### A target formation energy among crystals that contain lanthanum

Aim: among 12 crystals that contain lanthanum, find one with a formation energy of -2.818 eV/atom, within 0.080 eV/atom. Candidates are calculated one by one with MACE-MPA-0 in MACE 0.3.16. The mean atomic mass of each candidate is already known and is listed below.

```
candidate   structure  mean atomic mass (u)
La2AlGaS6        C2/m                  56.7
La2MgPb      P6_3/mmc                 127.3
LaTiSO2        P4/mmm                  50.2
La2MgSnO6      P4/mmm                  51.7
LaAl2BiO6       P-3m1                  49.8
LaLu2YO6          R32                  67.4
La2Tl2Sb2O       Imm2                 135.2
LaLuSc2O6      P4/mmm                  50.0
LaCuSbO        P4/nmm                  85.1
SrLaNb2O6       I-42m                  50.8
LaAuO2           R-3m                  92.0
Na2LaNdO4       I-4m2                  49.1
```

Among crystals that contain lanthanum, a higher mean atomic mass has mostly gone with a higher formation energy in earlier results. The search uses this as a guide, within crystals that contain lanthanum.

1. Starting with LaTiSO2, the result is -2.658 eV/atom.
2. Too high. The next candidate should have a lower mean atomic mass, so Na2LaNdO4 (49.1 u) is tried. It gives -2.810 eV/atom.

This is the crystal in question, and the search ends.